Screening crystals that contain aluminium for a target density of states near the Fermi level

Out of 10 crystals that contain aluminium, one is sought whose density of states near the Fermi level equals 0.30 states/eV per atom within 0.05 states/eV per atom. The density of states near the Fermi level is computed candidate by candidate with r2SCAN in GPAW 26.7.0. The crystal structures were relaxed beforehand with LDA. The following table gives the known mean atomic mass of each candidate.

```
candidate          mean atomic mass (u)
AlGa3SbN3 (P3m1)                  49.99
TiAlNi2 (Heusler)                 48.06
Al5Co2 (C2/m)                     36.11
AlCo (CsCl type)                  42.96
TiAlW2 (Heusler)                 110.63
TiAlRu2 (Heusler)                 69.25
TiAlMo2 (Heusler)                 66.69
La2AlRuO6 (Fm-3m)                 50.19
AlGa3PN3 (P3m1)                   38.64
Al2Ga2AsN3 (Cm)                   38.79
```

In crystals that contain aluminium, the density of states near the Fermi level has mostly increased with the mean atomic mass in earlier results. The search relies on this tendency when choosing candidates.

The first candidate is TiAlMo2. Its density of states near the Fermi level comes out as 1.39 states/eV per atom. Since the result is too high, a candidate with a lower mean atomic mass is chosen. AlGa3PN3 has a mean atomic mass of 38.64 u and gives 0.04 states/eV per atom. Drawing a straight line through the two latest results gives a mean atomic mass of roughly 44.04 u. Among those left, AlCo lies nearest, at 42.96 u. It yields 0.33 states/eV per atom. This crystal is therefore the one sought, and the search ends.